The question addressed here is at which biaxial strain in the (100) plane the band gap of SiGeO4 (Cmmm) comes to 2.93 eV, allowing a deviation of 0.05 eV. Calculations with RPBE, run in GPAW, are used to answer it. Because runs are possible only at -2, -1, 0, +1 and +2 %, any setting outside this list lies beyond what the data set can address.

The search begins at 0 %, where the result is 2.41 eV. The value is below the target. Since one run alone does not tell in which direction to go, a second one follows at +2 %, giving 1.88 eV.

According to a linear estimate based on the last two runs, the target is reached at about -2.0 %. The nearest available setting is -2 %, where the result is 2.93 eV. As this lies within the tolerance of the target, the search ended at this point.